Here we go through 10 crystals that contain fluorine, calculating the band gap of one at a time with LDA in GPAW 26.7.0, until one reaches 2.565 eV within 0.200 eV. All calculations start from structures relaxed with PBE. Below, each candidate is shown with its mean atomic mass, which is known beforehand.

```
candidate    structure  mean atomic mass (u)
RbBe2BO3F2         R32                 22.26
ScHfN2F          P-6m2                 54.09
BaClF           P4/nmm                 63.93
Ba2MgF6          P-3m1                 45.88
Cs2TlNiF6        Fm-3m                 64.29
MgPdPt2N3F3         Pm                 61.99
Cs2VTlF6         Fm-3m                 63.51
Ca2SbF            R-3m                 55.23
SnF2            rutile                 52.24
KAlF4            I-4m2                 23.68
```

In earlier results for crystals that contain fluorine, a higher mean atomic mass usually came with a smaller band gap. The search makes use of this. For KAlF4, the first candidate, the band gap is 6.084 eV. Since the value is too high, we move to Ba2MgF6, which has a higher mean atomic mass (45.88 u). The result is 4.796 eV. Too high, so we pick a higher mean atomic mass. For MgPdPt2N3F3, with 61.99 u, we get 0.000 eV. Linear estimation from the last two results points to a mean atomic mass of about 53.37 u. Next is ScHfN2F, closest at 54.09 u, giving 0.000 eV. We need a higher value, so we choose SnF2 with its lower mean atomic mass of 52.24 u. It gives 2.583 eV. The search ends here, since this crystal is the one sought.